Using PBEsol in VASP 6.6.1, we look for the pressure at which PbSe (rock salt) has an entropy at 298 K of 47.27 J/(K·mol of atoms), give or take 0.20 J/(K·mol of atoms). Runs are limited to 0, 2, 4 and 6 GPa, and no other setting can be chosen.

The first run, at 0 GPa, gives 50.23 J/(K·mol of atoms). The first run used the setting at one end of the available range, and its result was too high. That leaves only the settings on one side, so the workflow moves on to 4 GPa, which gives 47.25 J/(K·mol of atoms).

Since this is close enough to 47.27 J/(K·mol of atoms), within the tolerance, no further runs are needed. The search took two runs in total. An interpolation between the runs puts the exact value of 47.27 J/(K·mol of atoms) at about 3.97 GPa.